Which of 10 films that contain iodine has a work function of 5.048 eV, within 0.080 eV? To answer this, the work function is calculated candidate by candidate at the PBEsol level using VASP. Previously computed values of the mean nearest-neighbour distance are collected for all candidates in the following table.

| candidate | crystal structure | film | mean nearest-neighbour distance (Å) |
|---|---|---|---|
| SrZrPI(11-20) | R3m | 6.0 Å | 2.74 |
| YTi2S4I(101) | P4/mmm | 4.1 Å | 2.39 |
| FeBiI(100) | Pmn2_1 | 9.3 Å | 2.54 |
| Cu2IN(100) | C2 | 9.4 Å | 1.98 |
| InAg2IN2(100) | I-4m2 | 8.5 Å | 2.28 |
| CoNiSbI(11-20) | P3m1 | 3.9 Å | 2.48 |
| La2Ni2I(11-20) | P-6m2 | 6.1 Å | 2.75 |
| Y3Si2I(11-20) | P-3m1 | 8.3 Å | 2.80 |
| SbTe2I(001) | Pmma | 11.3 Å | 2.90 |
| Au4IN(100) | I-4m2 | 10.8 Å | 2.18 |

The choice of candidates is guided by the observation, from earlier results for films that contain iodine, that a larger mean nearest-neighbour distance tends to coincide with a smaller work function.

1. For the first candidate, Y3Si2I(11-20), the calculated work function is 3.494 eV.
2. As this falls short of the target, a crystal with a smaller mean nearest-neighbour distance is chosen next: YTi2S4I(101), with 2.39 Å, which gives 4.613 eV.
3. With the value too low, a smaller mean nearest-neighbour distance is sought, and InAg2IN2(100) (2.28 Å) is selected. It returns 5.070 eV.

This crystal therefore meets the criterion of 5.048 eV, and the search concludes after three runs.